## Screening crystals of space group R3m by minimum optical phonon frequency

Using MACE-MPA-0 in MACE, we searched among 12 crystals of space group R3m for one whose minimum optical phonon frequency is 35.71 cm⁻¹, allowing a deviation of 2.00 cm⁻¹, and calculated the candidates one by one. As a starting point, the bulk modulus of each candidate, obtained in earlier calculations, is given in the table below.

```json
[
  {"candidate": "Ti2Nb2VN5", "bulk modulus (GPa)": 271.07},
  {"candidate": "Co2PdRu2Si10", "bulk modulus (GPa)": 162.23},
  {"candidate": "Ta2Co9Mo", "bulk modulus (GPa)": 232.42},
  {"candidate": "Hf2CoAuSn2", "bulk modulus (GPa)": 128.08},
  {"candidate": "Zr2NiPtSn2", "bulk modulus (GPa)": 134.26},
  {"candidate": "In5AsP3N", "bulk modulus (GPa)": 69.07},
  {"candidate": "Mg2ZnCdTe4", "bulk modulus (GPa)": 36.61},
  {"candidate": "AgSnTeSe", "bulk modulus (GPa)": 48.01},
  {"candidate": "Zr4NiPt3Ge4", "bulk modulus (GPa)": 163.59},
  {"candidate": "YVNi2Sn2", "bulk modulus (GPa)": 91.76},
  {"candidate": "SnPbSeS", "bulk modulus (GPa)": 45.03},
  {"candidate": "In4As3P", "bulk modulus (GPa)": 56.49}
]
```

Earlier results for crystals of space group R3m show that those with a higher bulk modulus mostly also have a higher minimum optical phonon frequency, and this was used to guide the choice of candidates.

The first candidate was Hf2CoAuSn2, whose minimum optical phonon frequency came out as 74.51 cm⁻¹.

The result was too high. We therefore chose a candidate with a lower bulk modulus, Mg2ZnCdTe4 with 36.61 GPa, and obtained 24.54 cm⁻¹.

Following a straight line through the previous two results, we looked for a bulk modulus near 57.06 GPa. The best match left was In4As3P, with 56.49 GPa, and it gave 35.99 cm⁻¹.

With this result the sought crystal had been found, and no further candidates were examined.